Using PBEsol in VASP, we look for the pressure at which Fe2CoNi (Heusler) has a mean nearest-neighbour distance of 2.415 Å, give or take 0.002 Å. We can only run the calculation at 0, 3, 6 and 12 GPa.

We start at 0 GPa, which gives 2.426 Å. So far the result is too high. We know that pressure usually brings the atoms closer together, and that points the search toward 3 GPa. The run with 3 GPa gave 2.414 Å. This meets the target of 2.415 Å within the tolerance, so no further runs are needed.